### Adjusting the thickness of a film with (110) faces until AlP (zinc blende) has the required surface energy

I looked for the thickness of a film with (110) faces at which the surface energy of AlP (zinc blende) hits 1.031 J/m² (tolerance 0.004 J/m²), using r2SCAN in VASP. Runs are only available at 3.9, 7.7, 11.6 and 15.5 Å.

I started at 15.5 Å and got 1.044 J/m².
The value from the first run, at the edge of the available settings, is too high. That leaves one direction only, and 11.6 Å gives 1.043 J/m².
That moved the right way but too little. At 7.7 Å I get 1.032 J/m².
This is within the tolerance, and the search is done.